### Identifying a crystal with a given band gap among crystals of space group P-6m2 that contain oxygen

Which of 11 crystals of space group P-6m2 that contain oxygen has a band gap of 1.671 eV (tolerance 0.100 eV)? Candidates are evaluated sequentially with r2SCAN in the unnamed code. From earlier calculations, the candidates have the following formation energies:

| candidate | formation energy (eV/atom) |
|---|---|
| LaScIn2O6 | -2.490 |
| ZnIn2SiO6 | -1.879 |
| ScGaIn2O6 | -2.364 |
| Sc2AlInO6 | -3.095 |
| GeSnO4 | -1.474 |
| Sc2AlBiO6 | -2.749 |
| In2CdSiO6 | -1.711 |
| Sc2AlGaO6 | -3.266 |
| MgCuO2 | -1.756 |
| ZnCdO2 | -1.264 |
| ScAlBi2O6 | -2.250 |

Earlier results for crystals of space group P-6m2 that contain oxygen show that a higher formation energy mostly accompanies a smaller band gap. This trend guides the choice of candidates. The search starts with ZnIn2SiO6: 0.000 eV. The result is too low. Next is a crystal with a lower formation energy: Sc2AlBiO6, with -2.749 eV/atom. It gives 2.285 eV. From a linear fit to the last two results, the target corresponds to a formation energy near -2.515 eV/atom. LaScIn2O6, at -2.490 eV/atom, is calculated next: 1.680 eV. The crystal therefore matches the target of 1.671 eV within tolerance, after three runs.